This search looks for the pressure at which the volume per atom of Ni8SiGe3 (P-6m2) equals 11.366 Å³ within 0.040 Å³. Each run is a PBE calculation in VASP 6.6.1. In this workflow I am limited to the settings 0, 4, 8 and 12 GPa.

At 12 GPa, the first calculation yields 11.065 Å³.

So far the result has been too low. Pressure lowers the volume per atom, which is why I chose 8 GPa for the next run. The result was 11.262 Å³.

The change helped but not enough. Going on to 0 GPa, I get 11.729 Å³.

The target is between what 0 GPa and 8 GPa gave, so I go to 4 GPa in between and get 11.482 Å³.

Between the neighbouring settings 4 GPa and 8 GPa the result passes 11.366 Å³, but it lands within the tolerance at neither. The nearest result is 11.262 Å³, at 8 GPa. A straight-line estimate places the target at about 6.1 GPa.